**Matching a wanted maximum atomic spin moment across crystals that contain lithium**

The task: find one of 11 crystals that contain lithium whose maximum atomic spin moment is 2.592 μB, within 0.080 μB. We calculate candidates one by one with r2SCAN in VASP. We take the structures as relaxed with PBE. Earlier calculations give the density of states near the Fermi level of each candidate. The table lists them.

```
candidate   structure  DOS within 0.2 eV of the Fermi level (states/eV per atom)
LiFeNiPt         Pmmm                                                       0.56
LiIrF6            R-3                                                       0.83
LiScFe2O4      P4/mmm                                                       0.27
Li2MnZnO4       P-6m2                                                       0.46
LiRhF6            R-3                                                       0.77
LiNiO2         P4/mmm                                                       0.36
LiFeAs         P4/nmm                                                       0.49
LiCoO2         P4/mmm                                                       0.37
Li3Fe      Cu3Au type                                                       0.49
Li2FeTe2        P-4m2                                                       0.18
BaLiTiH6        F-43m                                                       0.70
```

Earlier data on crystals that contain lithium show a trend. Those with a higher density of states near the Fermi level mostly have a smaller maximum atomic spin moment. We let this trend guide the search.

We start with LiScFe2O4. The result is 3.196 μB.

Above the target. Next comes LiCoO2, with a higher density of states near the Fermi level of 0.37 states/eV per atom. It gives 2.587 μB.

This crystal fits the target of 2.592 μB. We end the search here.